At what uniaxial strain along z does the volume per atom of Cd (hcp) reach 23.10 Å³, within 0.04 Å³? Calculations with PBE in the unnamed plane-wave code answer this. The settings that can be computed are -3, -2.5, -2, -1.5, -1, -0.5, 0, +0.5, +1, +1.5, +2, +2.5 and +3 %.

First run: 22.89 Å³ at 0 %. So far the result is too low. Since stretching a crystal usually gives it more volume, the search moves to +2 %. The value there is 23.34 Å³. The next setting comes from a straight line through the last two runs, which gives about +0.93 %. The nearest available choice is +1 %. The run there gives 23.11 Å³. +1 % gives 23.11 Å³, which matches 23.10 Å³ within the tolerance. The search used three runs.